# Tuning the minimum direct gap of MgBe2P2 (P-3m1) by strain along [11-20] under uniaxial stress

The aim here is a minimum direct gap of 3.261 eV for MgBe2P2 (P-3m1), accurate to 0.020 eV, and the setting to vary is the strain along [11-20] under uniaxial stress. All runs use HSE06@PBE in GPAW. The geometry of each crystal comes from an earlier relaxation with LDA. We should keep in mind that runs can only be made at the following settings: -2.4, -1.6, -0.8 and 0 %.

A first run at 0 % yields 3.588 eV. With the first run at one end of the range and its value too high, there is only one direction left to search. -1.6 % comes next and yields 3.401 eV. A linear estimate from the last two runs puts the target at roughly -2.80 %. The nearest setting is -2.4 %, which gives 3.258 eV. This is within the tolerance, and the search is complete after three runs.